### Tuning the transverse strain of CdGe2SnO7 (C2) by strain along [100] under uniaxial stress

I now ask what strain along [100] under uniaxial stress brings the transverse strain of CdGe2SnO7 (C2) to 0.4 %, allowing a tolerance of 0.1 %. To find out, I carried out a series of r2SCAN calculations in VASP. The available data are limited to the settings -2, -1, +1 and +2 %.

The first run, at +1 %, gives −0.3 %.

It is known that a crystal that is stretched in one direction usually shrinks across it. With the current value too low, this points me towards −1 %, where the result is 0.4 %. The result falls within the tolerance, and two runs were enough to reach it.